Matching a wanted band gap among crystals of two elements

The goal is a crystal with a band gap of 2.3 eV, within 0.1 eV, from a pool of 12 crystals of two elements. Calculations with optB86b-vdW, run in VASP, check the candidates one by one. Before these calculations, the crystal structures were relaxed with r2SCAN+D3(BJ). What is known in advance is the mean atomic mass of each candidate, given in the following table.

| candidate | structure | mean atomic mass (u) |
|---|---|---|
| PCl2 | P-1 | 34 |
| Te2C | R-3c | 89 |
| PtAs2 | P-3m1 | 115 |
| GaSe | P6_3/mmc | 74 |
| PtP2 | CdI2 type | 86 |
| PBr2 | P-1 | 64 |
| HfS2 | P6_3mc | 81 |
| TiTe2 | CdI2 type | 101 |
| As2Te3 | C2/m | 107 |
| MoS2 | P6_3/mmc | 53 |
| AlSe | P6_3mc | 53 |
| CS2 | R-3c | 25 |

Among crystals of two elements, a higher mean atomic mass has mostly gone with a smaller band gap in earlier results, and the search uses this to pick candidates. Calculated first, MoS2 yields a band gap of 0.9 eV. Since the result is too low, the search turns to CS2, whose mean atomic mass is lower at 25 u. Its result is 2.8 eV. A linear estimate from the last two results points to a mean atomic mass near 32 u. The closest remaining candidate is PCl2, with 34 u, and its result is 2.3 eV. That is close enough to the target to end the search, after three runs, with this crystal.